The task is to find the shear strain between [100] and [001] at which Mo3SnTe8 (Pmm2) has a mean nearest-neighbour distance of 2.763 Å, to within 0.001 Å. Calculations with rev-vdW-DF2, run in VASP 6.6.1, are used for this. The admissible settings are 0, +2.25, +4.5 and +6.75 %, and no values between them are computed.

The first run, at 0 %, gives 2.780 Å. An extreme setting was used first, and the value it produced is above the target. Because no setting lies further out, the search proceeds inward to +2.25 %, which gives 2.775 Å. A straight line through the last two points puts the target near +7.7 %. We run at +6.75 %, the nearest available setting, and obtain 2.763 Å. Since this value is within the tolerance, no further run is needed. In total, the search took three runs.